Locating a target longitudinal speed of sound among crystals that contain sulfur

A longitudinal speed of sound of 5.14 km/s, to within 0.09 km/s, is the aim of a search among 14 crystals that contain sulfur. Candidates are calculated one at a time with PET-OMAD-S in UPET. The table below lists the volume per atom of the candidates as known from earlier calculations.

\begin{tabular}{lrr}
\hline
candidate & structure & volume per atom (Å³) \\
\hline
RbCu4S3 & P4/mmm & 17.338 \\
In2Ag2Te3S & C2 & 30.507 \\
GeSn2S3 & P-3m1 & 22.006 \\
MgZn4S5 & R3m & 19.856 \\
Mg2TeS & Cm & 27.416 \\
Cd4SeS3 & Amm2 & 25.550 \\
LiGaS2 & I-42d & 19.684 \\
MgTiS3 & R-3 & 18.692 \\
Cd3HgS4 & P-43m & 24.871 \\
BiSb3Te4S2 & Cm & 29.496 \\
AlInS3 & Cc & 23.752 \\
Y4SeS3 & Pm-3m & 21.023 \\
Mg6TeSe3S2 & C2 & 25.899 \\
GaCuS2 & I-42d & 18.268 \\
\hline
\end{tabular}

It is known from earlier results for crystals that contain sulfur that the longitudinal speed of sound is mostly lower when the volume per atom is larger. The search is directed accordingly.

1. For Mg6TeSe3S2, taken first, the longitudinal speed of sound is found to be 4.61 km/s.
2. This is too low, so a crystal with a smaller volume per atom is taken next: AlInS3, with 23.752 Å³. It gives 3.83 km/s.
3. Against the rule of thumb, the result for AlInS3 lies further from the target, so other factors besides the volume per atom must play a role. The search continues. As the value is too low, GaCuS2 is calculated next, its volume per atom being smaller at 18.268 Å³. The result is 5.36 km/s.
4. With a straight line through the last two results, the target is placed at a volume per atom of about 19.057 Å³. Of the candidates left, MgTiS3 is nearest, at 18.692 Å³, and the result is 6.29 km/s.
5. The result for MgTiS3 moved away from the target, against the rule of thumb, so the volume per atom is not all that counts. The search is continued. Since the target has been exceeded, GeSn2S3 is chosen for its larger volume per atom of 22.006 Å³, and it gives 4.45 km/s.
6. From a linear estimate through the last two results, the target corresponds to a volume per atom of about 20.763 Å³. The closest remaining candidate is Y4SeS3, with 21.023 Å³, which yields 5.18 km/s.

The target value of 5.14 km/s is reached with this crystal, after six runs in total.